The aim is a volume per atom of 13.226 Å³ for ZrTaPb2O6 (P4/mmm), within 0.040 Å³, and the pressure needed for it is determined by calculation (PBEsol, VASP). The runs are limited to 0, 4, 8 and 12 GPa, and no other settings can be calculated.

A first run was made at 0 GPa, giving 13.743 Å³. With the value so far being too high, the search is moved towards 4 GPa, because pressure lowers the volume per atom. This run gives 13.461 Å³. The linear estimate based on the last two runs is about 7.3 GPa. Since 8 GPa is the nearest available setting, it was chosen, giving 13.208 Å³. The tolerance is met, so the search is ended here.